This search goes through 8 crystals that contain fluorine one at a time, calculating the formation energy with rVV10 in the unnamed plane-wave code, until one reaches -0.310 eV/atom within 0.030 eV/atom.

From earlier work, the mean nearest-neighbour distance of each candidate is as follows.

```
candidate          mean nearest-neighbour distance (Å)
ScZr2NbF6 (Amm2)                                 2.200
GeSnPb2F8 (P4mm)                                 2.265
CsLiZnF4 (P4/mmm)                                2.186
CsCaLiF4 (P4/mmm)                                2.353
AsH2C8SF3 (P-1)                                  1.360
La2SeCl2F2 (R-3m)                                2.714
Ca2GeSnF8 (P4mm)                                 2.194
CsLiCoF4 (P4/mmm)                                2.181
```

Earlier results for crystals that contain fluorine show that those with a larger mean nearest-neighbour distance mostly have a lower formation energy, which guides the choice here.

Starting with CsLiZnF4: -2.623 eV/atom.

Since that is too low, AsH2C8SF3 is run next for its smaller mean nearest-neighbour distance (1.360 Å). It gives -0.324 eV/atom.

That is the one. Two runs in all.